We sought, among 11 crystals that contain niobium, a crystal with an effective hole mass of 0.488 mₑ to within 0.060 mₑ. Candidates were calculated one after another with r2SCAN using VASP 6.6.1. Values of the band gap from earlier calculations are collected for all candidates in the following table.

| candidate | band gap (eV) |
|---|---|
| YNbO4 (P-4m2) | 2.08 |
| TaNbO5 (Pmm2) | 2.44 |
| TaNbAl2O8 (C2) | 3.26 |
| LaY3Ta2Nb2O16 (C2) | 4.18 |
| LiLaNb2O7 (I-4m2) | 2.05 |
| NaLiTaNbSe6 (Cm) | 1.06 |
| NbCu3Se3S (R3m) | 1.57 |
| Ta3NbN4 (C2) | 0.65 |
| NbBiO4 (Cmmm) | 1.68 |
| LaYNb2O8 (P2) | 3.84 |
| NbCu3Te2S2 (Cmm2) | 1.19 |

The choice of candidates was guided by earlier results for crystals that contain niobium, in which a larger band gap mostly goes with a larger effective hole mass. The calculation for NbCu3Se3S, taken first, gives 0.638 mₑ. To lower the result, we selected a crystal with a smaller band gap: NbCu3Te2S2, at 1.19 eV. Its calculation yields 0.466 mₑ. The result lies within the tolerance, and this crystal is therefore the one sought.